### A computational search of crystals of space group C2 for a specified band gap

This search targets a band gap of 2.87 eV, within 0.10 eV, among 11 crystals of space group C2. Each candidate is calculated separately with r2SCAN in VASP.

Below, each candidate is given with its formation energy from prior calculations.

```json
[
  {"candidate": "CsRb3Ga4S8", "formation energy (eV/atom)": -1.223},
  {"candidate": "Al2GaIn3Sb4As2", "formation energy (eV/atom)": 0.028},
  {"candidate": "Li4VCO6", "formation energy (eV/atom)": -2.218},
  {"candidate": "Mg10GaTl", "formation energy (eV/atom)": -0.024},
  {"candidate": "Cs3RbGa4S8", "formation energy (eV/atom)": -1.245},
  {"candidate": "AlGa3Cd2S8", "formation energy (eV/atom)": -0.928},
  {"candidate": "ZrHfTi2Si6Ge2", "formation energy (eV/atom)": -0.453},
  {"candidate": "Al3GaOs2", "formation energy (eV/atom)": -0.547},
  {"candidate": "AlIn3As2P2", "formation energy (eV/atom)": -0.453},
  {"candidate": "Al3Ga3In2As8", "formation energy (eV/atom)": -0.484},
  {"candidate": "GeSnO4", "formation energy (eV/atom)": -1.587}
]
```

Earlier results for crystals of space group C2 show that a higher formation energy mostly goes with a smaller band gap, which guides the choice of candidates.

1. First, Al3GaOs2 is calculated, yielding 0.57 eV.
2. This is too low, so a crystal with a lower formation energy follows: GeSnO4, with -1.587 eV/atom. It gives 3.17 eV.
3. The last two results, joined by a straight line, point to a formation energy of roughly -1.467 eV/atom. Cs3RbGa4S8, with -1.245 eV/atom, is nearest among those left and returns 3.71 eV.
4. Contrary to the expected trend, Cs3RbGa4S8 moves the result away from the target. The formation energy is clearly not the whole story. Since the value lies above the target, we choose AlGa3Cd2S8, a crystal with a higher formation energy (-0.928 eV/atom). It returns 2.86 eV.

With the target of 2.87 eV met, this crystal is the one sought, found after four runs.